The task is to find which of 12 crystals that contain magnesium has an effective hole mass of 0.24 mₑ, to within 0.02 mₑ. Calculations with PBE+D3(BJ) in SIESTA give the effective hole mass of one candidate at a time.

The following table reports the minimum direct gap of each candidate as known from earlier calculations.

```
candidate  structure  minimum direct gap (eV)
MgZnO2        P4/mmm                     2.82
MgGeN2          R-3m                     2.57
Mg3Ag2S4       P-43m                     1.32
MgSe        wurtzite                     2.75
CaMg2Bi2       P-3m1                     0.61
Mg4CdTe5         R3m                     1.85
Mg3Ag2Se4      P-43m                     0.95
MgZn6O7         Imm2                     1.10
MgZn2CdS4       P3m1                     1.82
MgSiAs2       Pna2_1                     1.75
Mg7ZnO8         P2/m                     3.77
Mg3Ag2Te4      P-43m                     1.07
```

Among crystals that contain magnesium, a larger minimum direct gap mostly goes with a larger effective hole mass, as earlier results show. The search uses this to pick candidates.

1. The first candidate is Mg7ZnO8, and its effective hole mass is 2.51 mₑ.
2. Since the value is too high, the search moves to CaMg2Bi2, whose minimum direct gap is smaller at 0.61 eV. Its result is 0.11 mₑ.
3. From the last two results, a linear estimate places the target at a minimum direct gap of about 0.78 eV. We choose Mg3Ag2Se4, whose minimum direct gap of 0.95 eV is nearest, and obtain 0.25 mₑ.

With this result, the search has found the crystal it looks for.